The aim of this experiment is to find the pressure at which AlCoCu (Imma) has a mean nearest-neighbour distance of 2.446 Å, with a tolerance of 0.004 Å. The runs use PBEsol in Quantum ESPRESSO. We can perform runs at 0, 4, 8 and 12 GPa, but at no other settings.

A first calculation at 8 GPa returns 2.425 Å. The value so far is too low. Since pressure usually brings the atoms closer together, the next run moves to 4 GPa, which gives 2.440 Å. The last step was not yet far enough. The next setting, 0 GPa, lies beyond it and gives 2.458 Å. Settings 0 GPa and 4 GPa are adjacent, and their results enclose the target of 2.446 Å. Both miss it by more than the tolerance. The best available choice is 4 GPa, which gives 2.440 Å. A straight line between the two points crosses the target near 2.7 GPa.